Finding the strain along [001] under uniaxial stress at which Pb2SeS (P4/nmm) reaches a given mean nearest-neighbour distance

In this exercise we look for the strain along [001] under uniaxial stress at which Pb2SeS (P4/nmm) has a mean nearest-neighbour distance of 2.867 Å, within 0.003 Å. The calculations are done with CHGNet 0.3.0 in the chgnet package. The setting cannot be varied freely here, because results can be obtained at -2.4, -1.6, -0.8 and 0 % and at no other values.

Our first run is made at 0 %, and it gives 2.915 Å. So far the value is too high. Since stretching a crystal usually moves its atoms apart, the next setting should lie on the side that corrects this, and we therefore try −1.6 %, which gives 2.868 Å. This is within the tolerance of the target, so the search ends here.